Our target is a volume per atom of 34.20 Å³ for RbAgI2 (P-3m1), within 0.20 Å³. We vary the pressure and calculate each setting with PBEsol in Quantum ESPRESSO. Here the calculation accepts only a few settings, namely 0, 1, 2, 3 and 4 GPa.

Our first setting is 2 GPa. It gives 32.99 Å³.

The last value is too low, and pressure lowers the volume per atom. So we step to 0 GPa, where the calculation returns 35.44 Å³.

If we draw a straight line through the last two results, it hits the target near 1.0 GPa. At 1 GPa, the nearest setting, we obtain 34.09 Å³.

We are now within the tolerance, so no further run is needed. The search takes three runs in total.